Finding the strain along [0001] under uniaxial stress at which LaScFeBiO6 (R3) reaches a wanted density

Problem: at which strain along [0001] under uniaxial stress does the density of LaScFeBiO6 (R3) reach 6.95 g/cm³, within 0.01 g/cm³? I answer this with r2SCAN calculations in the unnamed code. Runs are only possible at -1.5, -0.75, 0, +0.75 and +1.5 %.

At 0 % I obtain 6.99 g/cm³.

With the value too high, I use the fact that stretching a crystal usually lowers its density and pick +0.75 % next. This gives 6.96 g/cm³. That is close enough to the target of 6.95 g/cm³, and I stop.